The aim here is to find at which biaxial strain in the (0001) plane the minimum direct gap of SiO2 (P3_221) comes to 7.860 eV, within 0.008 eV. I answer this with HSE06@PBE calculations in GPAW 26.7.0. Before these calculations, I had relaxed all structures with PBEsol. Calculations can be carried out only at the following settings: 0, +1.2, +2.4 and +3.6 %.

The initial calculation at 0 % resulted in 7.971 eV.
Starting from an extreme setting gave a value that was too high. With every remaining setting on one side, +1.2 % was tried next, and the result was 7.916 eV.
A linear estimate from the last two runs places the target near +2.4 %. I therefore ran at +2.4 %, the closest setting available, and obtained 7.856 eV.
The result agrees with the target within the tolerance, and the search was complete after three runs.